Which of these 12 crystals of space group P6_3/mmc has a transverse speed of sound of 3.256 km/s, within 0.100 km/s? To answer that, the candidates were calculated one at a time with PBEsol in VASP 6.6.1.

Before starting, we already had the mean atomic mass for all candidates, given in the following table.

| candidate | mean atomic mass (u) |
|---|---|
| Zr2RuN | 74.38 |
| Na3Bi | 69.49 |
| LiLaSi | 57.98 |
| NaNbSe2 | 68.46 |
| SrMg2 | 45.41 |
| Cs3AgO | 104.52 |
| InAuO2 | 85.95 |
| ScOs2 | 141.81 |
| Na2Pt | 80.35 |
| Co2Mo | 71.27 |
| C | 12.01 |
| NaBeBi | 80.33 |

A helpful pattern from earlier work on crystals of space group P6_3/mmc is that those with a higher mean atomic mass mostly have a lower transverse speed of sound. We can use that to decide which candidate to try. Starting with NaBeBi, the calculated transverse speed of sound is 2.014 km/s. Too low, so the next choice is a crystal whose mean atomic mass is lower. That is NaNbSe2, at 68.46 u, and it comes out at 2.743 km/s. From a linear estimate based on the last two results, a mean atomic mass of about 60.11 u is needed. Among the remaining crystals LiLaSi, at 57.98 u, is nearest to that. It gives 3.158 km/s. This crystal is the answer, since its result is within the tolerance of the target.